Question: which biaxial strain in the (110) plane gives AlNi (CsCl type) a volume per atom of 11.89 Å³, within 0.03 Å³? It is answered by runs with PET-MAD-S 1.6 in UPET 0.3.1. Results can be obtained for -1.6, -0.8, 0, +0.8 and +1.6 %, and for no other settings.

A first calculation at 0 % yields 11.73 Å³. Known from physics: stretching a crystal usually gives it more volume. With the current value too low, the search moves to +1.6 % and obtains 12.01 Å³. From the last two runs, a linear estimate gives about +0.91 %. Of the settings available, +0.8 % is nearest: 11.87 Å³. The search therefore ends here, after three runs, with a result close enough to 11.89 Å³.